The pressure that gives LiTa2AgO6 (Cmmm) a chosen volume per atom

Here, PBE calculations in VASP 6.6.1 locate the pressure that gives LiTa2AgO6 (Cmmm) a volume per atom of 11.68 Å³ to within 0.04 Å³. Runs are possible at 0, 3, 6 and 12 GPa only.

The search begins at 12 GPa, which yields 11.34 Å³. The current value is too low. It is known that pressure lowers the volume per atom. This points the search to 6 GPa, and the run there gives 11.70 Å³. The value falls within the tolerance of the target, which ends the search.